### Finding the biaxial strain in the (0001) plane that gives CoIr (NiAs type) a chosen Fermi velocity

At what biaxial strain in the (0001) plane does the Fermi velocity of CoIr (NiAs type) reach 2.86 ×10⁵ m/s, within 0.01 ×10⁵ m/s? We answer this with calculations using PBE in SIESTA. Only the following settings are available for runs: 0, +1.2, +2.4 and +3.6 %.

The first run, at 0 %, gives 3.10 ×10⁵ m/s. The result at the extreme setting exceeds the target, which leaves settings on a single side. Of these, +2.4 % is the next to run, and it returns 2.94 ×10⁵ m/s. From a straight line through the last two points we estimate +3.6 %. The closest setting available is +3.6 %, giving 2.86 ×10⁵ m/s. Since this is within the tolerance, the search is finished after three runs.